The task is to identify, among 15 crystals of space group I-4, a crystal whose mean nearest-neighbour distance equals 2.403 Å within 0.020 Å. Calculations are performed with r2SCAN in GPAW for one candidate at a time. The table below gives the known mean atomic mass of all candidates.

| candidate | mean atomic mass (u) |
|---|---|
| ZnAgAuGeTe4 | 119.2 |
| ZnGa2S4 | 47.6 |
| Al2CdSe4 | 68.9 |
| AlGaAg2Se4 | 78.5 |
| InTlAg2S4 | 82.9 |
| BaCaZrHfO6 | 54.3 |
| ZnBeGaCuS4 | 42.0 |
| GeSnSe4 | 84.5 |
| In2HgSe4 | 106.6 |
| Mg2GeSnP4 | 45.5 |
| ZnCu2SiS4 | 43.6 |
| ZnGa2Se4 | 74.4 |
| ZnAu2SiS4 | 77.0 |
| ZnGa2Te4 | 102.2 |
| CdCu2SnSe4 | 84.3 |

Since earlier results for crystals of space group I-4 show a larger mean nearest-neighbour distance mostly accompanying a higher mean atomic mass, this relation serves as a guide in the search.

The search starts with BaCaZrHfO6, whose mean nearest-neighbour distance is calculated to be 2.196 Å.

Because the last result is too low, we move to GeSnSe4, whose mean atomic mass of 84.5 u is higher. The calculation yields 2.396 Å.

With this value inside the tolerance, the crystal sought has been found, and the search ends after two runs.